The task is to find the thickness of a hydrogen-capped film with (110) faces at which SiGe (zinc blende) has a band gap of 1.81 eV, to within 0.03 eV. The answer is sought through r2SCAN calculations in VASP 6.6.1. Structural relaxation had been carried out earlier with PBE. Only the settings 6, 7.9, 9.9 and 11.9 Å may be used for the runs.

The initial run is made at 11.9 Å and gives 1.26 eV. The search began at the end of the range. That first value was too low. So the remaining settings all lie on one side. Next comes 7.9 Å, which gives 1.51 eV.

The change was in the right direction but too small, and 6 Å, further along, is tried next, giving 1.79 eV. This falls within the tolerance of the target, so the search ends.

All runs are summarised in the table below, in chronological order.

```
thickness (Å)  band gap (eV)
11.9                    1.26
7.9                     1.51
6                       1.79
```